The search covers 11 crystals of two elements. Target: an elastic constant C33 of 75.3 GPa, tolerance 7.0 GPa. Each candidate is calculated separately with PET-OMat-S in UPET.

Known volumes per atom of the candidates, from earlier calculations, are as follows.

```
candidate          volume per atom (Å³)
AlAs (wurtzite)                   23.55
Li3As (P6_3/mmc)                  16.08
Nb4Sn3 (I4/mmm)                   19.92
CdS (rock salt)                   20.85
Lu5Sn3 (P6_3/mcm)                 26.54
PdTe2 (CdI2 type)                 25.36
La2Mg17 (R-3m)                    24.77
ThSb2 (P4/nmm)                    29.87
Cu5Ir (R-3m)                      13.37
Cu6Pt (R-3m)                      12.57
Ni5B (I4/mmm)                     10.38
```

The choice of candidate follows a trend seen in earlier results for crystals of two elements. There, a larger volume per atom mostly comes with a lower elastic constant C33.

Candidate 1: PdTe2. Result: 66.6 GPa. Since the value falls short of the target, AlAs is chosen next for its smaller volume per atom of 23.55 Å³. Result: 139.3 GPa. By a linear estimate from the last two results, the target lies at a volume per atom near 25.14 Å³. La2Mg17, at 24.77 Å³, is the closest remaining candidate and gives 76.8 GPa. This is the crystal sought, and the search ends.